Among 11 crystals of two elements, I want the one whose longitudinal speed of sound comes to 5.4 km/s within 0.1 km/s. The longitudinal speed of sound is calculated with PW91 in SIESTA, candidate by candidate. For all candidates the mean atomic mass is known beforehand, as listed here:

```
candidate           mean atomic mass (u)
Ni3Si (Cu3Au type)                 51.04
TaRu3 (Cu3Au type)                121.04
CdSe (rock salt)                   95.69
HfO2 (I4_1/amd)                    70.16
NbH2 (fluorite)                    31.64
ZnPt3 (Cu3Au type)                162.66
Li3P (Fm-3m)                       12.95
CdSe (wurtzite)                    95.69
Mg3P2 (P-3m1)                      26.97
InP (wurtzite)                     72.90
SrCl2 (fluorite)                   52.84
```

My choice follows earlier results for crystals of two elements, in which a higher mean atomic mass mostly came with a lower longitudinal speed of sound.

I begin with CdSe (rock salt) and get 3.9 km/s.

Since the value is too low, I pick Ni3Si, whose mean atomic mass is lower at 51.04 u. Result: 7.0 km/s.

A straight line through the last two results puts the target at a mean atomic mass of about 74.09 u. Of the candidates left, InP is nearest (72.90 u), and it gives 4.7 km/s.

Drawing a straight line through the last two points, I expect the target near a mean atomic mass of 66.25 u. I take HfO2 (70.16 u) and get 5.4 km/s.

This is the crystal sought. Search finished after four runs.